Among 17 crystals of two elements, we looked for a crystal whose longitudinal speed of sound came to 4.95 km/s, to within 0.10 km/s, running PET-OMAD-S in UPET 0.3.1 for one candidate at a time.

Earlier calculations had already given us the volume per atom of all the candidates. They are listed here.

```
candidate    structure  volume per atom (Å³)
PtRh            P4/mmm                 14.19
NaCl         rock salt                 22.08
BaZn         CsCl type                 31.92
VW           CsCl type                 14.21
VPd2              Immm                 13.84
Si7Pb               Pm                 21.97
Sc3In       Cu3Au type                 22.13
BSb        zinc blende                 17.81
ZnIn              C2/m                 20.29
RhTe         NiAs type                 19.69
TiW4              I4/m                 15.62
SrHf5             P2/m                 23.91
TaMo3           P4/mmm                 15.83
MgRh         CsCl type                 14.63
TaPd            P4/mmm                 15.74
InAs         NiAs type                 23.04
ScOs2         P6_3/mmc                 16.25
```

Earlier results for crystals of two elements showed that those with a larger volume per atom mostly had a lower longitudinal speed of sound. We used that to guide the choice.

We started with Si7Pb, which gave 5.82 km/s. To bring the value down, the next pick had a larger volume per atom. It was SrHf5, whose volume per atom was 23.91 Å³, and the result was 2.88 km/s. Joining the last two results with a straight line, we put the target at a volume per atom of roughly 22.54 Å³. We took Sc3In, the closest one left at 22.13 Å³, and got 4.88 km/s. So this was the crystal we had been looking for.